# Tuning the strain normal to the plane of WTeSe (Cm) by biaxial strain in the (001) plane

The task in this entry is to find the biaxial strain in the (001) plane at which the strain normal to the plane of WTeSe (Cm) comes to -0.35 %, with a tolerance of 0.06 %. I use rVV10 in the unnamed code. Calculations can be done at -1.6, -0.8, +0.8 and +1.6 % and at no other settings.

The run at -1.6 % comes first and gives 0.61 %.

With the value too high at this point, I use the fact that a crystal that is stretched in a plane usually gets thinner across it. Accordingly I run +0.8 % next, which gives -0.32 %.

This meets the target of -0.35 % within the tolerance, so no further run is needed.